MgCdTe2 (R3m): setting the volume per atom with the biaxial strain in the (0001) plane

We want to find the biaxial strain in the (0001) plane at which MgCdTe2 (R3m) has a volume per atom of 35.71 Å³, give or take 0.05 Å³. To find it, we run PET-OMat-S calculations in UPET. The available settings are limited to -0.75, 0, +0.75 and +1.5 %.

We start at 0 % and get 35.43 Å³. Our current value is too low, and stretching a crystal usually gives it more volume. The search therefore moves to +1.5 %, which gives 36.07 Å³.

Drawing a straight line through the last two results, we expect the target near +0.66 %. We take the closest available setting, +0.75 %, and get 35.74 Å³. This lies within the tolerance around the target of 35.71 Å³, and the search stops after three runs.

Here is a summary of all the runs above, kept in the order in which they were carried out.

\begin{tabular}{lr}
\hline
strain (\%) & volume per atom (Å³) \\
\hline
0 & 35.43 \\
1.5 & 36.07 \\
0.75 & 35.74 \\
\hline
\end{tabular}